## Finding the strain along [001] under uniaxial stress that gives Ti5CN4 (Immm) a target mean nearest-neighbour distance

For Ti5CN4 (Immm), the strain along [001] under uniaxial stress is varied until the mean nearest-neighbour distance reaches 2.0748 Å within 0.0004 Å. Each run is a GFN1-xTB calculation in tblite. No values are stored for settings other than -2.4, -1.6, -0.8 and 0 %.

The search opens with a run at 0 %, which gives 2.0774 Å. It is known that stretching a crystal usually moves its atoms apart. With the current value too high, the next setting is −1.6 %, and it gives 2.0721 Å. A linear estimate from the previous two runs gives about −0.78 %. Next comes −0.8 %, the nearest available setting, with 2.0748 Å. This is within the tolerance, so the search ends here.